Among 13 crystals that contain magnesium, we seek one whose minimum direct gap equals 2.9 eV within 0.1 eV. The minimum direct gap is computed with PBE+D3 in Quantum ESPRESSO 7.5, for a single candidate per run. All structures come from a preceding relaxation carried out with PBEsol.

The table below lists the mean atomic mass of each candidate, which is already known.

\begin{tabular}{lrr}
\hline
candidate & structure & mean atomic mass (u) \\
\hline
MgCd2Te3 & Imm2 & 105.32 \\
Mg3Zn5SeS7 & P3m1 & 43.95 \\
Mg2GeSnN4 & Pc & 37.00 \\
Mg2SnO4 & spinel & 33.05 \\
Mg2TeS & P3m1 & 52.07 \\
Mg2SiO4 & spinel & 20.10 \\
MgGeO3 & C2/c & 28.99 \\
MgTe & wurtzite & 75.95 \\
Mg6Te5Se & Cm & 71.90 \\
Mg3Cd2Te2Se3 & R3m & 78.98 \\
MgPbO2 & P4/nmm & 65.88 \\
Mg3P2 & P-3m1 & 26.97 \\
MgCd3Te2Se2 & P3m1 & 96.83 \\
\hline
\end{tabular}

The choice is guided by earlier results for crystals that contain magnesium. In those, crystals with a higher mean atomic mass mostly show a smaller minimum direct gap. We start with MgTe and obtain a minimum direct gap of 2.5 eV. Since we are below the target, we move to a lower mean atomic mass. MgPbO2, at 65.88 u, gives 1.8 eV. MgPbO2 does not follow the rule of thumb: its result lies further from the target. This shows that the mean atomic mass is not all that matters. The search continues. We are below the target and go to a lower mean atomic mass: the calculation for Mg2GeSnN4, with a mean atomic mass of 37.00 u, yields 1.9 eV. That is too low, so a crystal with a lower mean atomic mass is next: Mg2SiO4, with a mean atomic mass of 20.10 u. It gives 5.1 eV. A straight line through the two latest points gives a mean atomic mass of about 31.72 u. The nearest candidate left is Mg2SnO4 (33.05 u), which gives 2.1 eV. Joining the two latest results by a straight line, we expect the target near a mean atomic mass of 29.60 u. We take MgGeO3, whose mean atomic mass of 28.99 u is nearest, and obtain 2.9 eV. That meets the target of 2.9 eV, so the search stops with this crystal.